The aim is to find the share of Na replaced by Li at which NaRhO2 (R-3m) has a shear modulus of 48 GPa, within 1 GPa. Each run is a PET-OMAD-S calculation in UPET. Runs can only be done at 0, 33.3, 66.7 and 100 %.

Starting at 0 %, the calculation gives 67 GPa. The first run used a setting at one end of the range, and its result was too high. Only settings on one side of it remain. The next run uses 33.3 % and gives 61 GPa. The last step went the right way but not far enough. The next run, further on at 66.7 %, gives 58 GPa. The direction was right, but the step was too short. Going further to 100 % gives 48 GPa. This result is close enough to the target, so no further run is needed.

The runs above are gathered in one table, in the order of calculation.

```
share replaced (%),shear modulus (GPa)
0,67
33.3,61
66.7,58
100,48
```